Finding a crystal with a chosen isotopically pure lattice thermal conductivity at 300 K among crystals of space group Fm-3m

The task is to find, among 11 crystals of space group Fm-3m, a crystal with an isotopically pure lattice thermal conductivity at 300 K of 9.4 W/(m K) give or take 0.3 W/(m K). We work through the candidates one by one, using PBEsol in VASP.

From earlier calculations, we already know the Debye temperature of each candidate. The table below lists these values.

| candidate | elastic Debye temperature (K) |
|---|---|
| Ba2TiSnO6 | 546.5 |
| Ba2ZnTeO6 | 412.0 |
| Cs2GeCl6 | 144.6 |
| Sr6TiO8 | 467.4 |
| Sr6SnO8 | 423.8 |
| Ba2ZnWO6 | 399.6 |
| Sr6GeO8 | 447.0 |
| Sr6ZrO8 | 446.5 |
| Ba2TaAlO6 | 535.2 |
| Cs2PtBr6 | 115.6 |
| Ba2ZnMoO6 | 432.8 |

For crystals of space group Fm-3m, earlier results point to a simple trend: the Debye temperature and the isotopically pure lattice thermal conductivity at 300 K tend to rise together, so a higher Debye temperature mostly means a higher isotopically pure lattice thermal conductivity at 300 K. That trend guides our choice. Starting with Sr6SnO8, we find an isotopically pure lattice thermal conductivity at 300 K of 5.1 W/(m K). Too low. The next candidate should have a higher Debye temperature, so we pick Ba2TaAlO6, with 535.2 K, and get 9.2 W/(m K). This is the crystal we were looking for.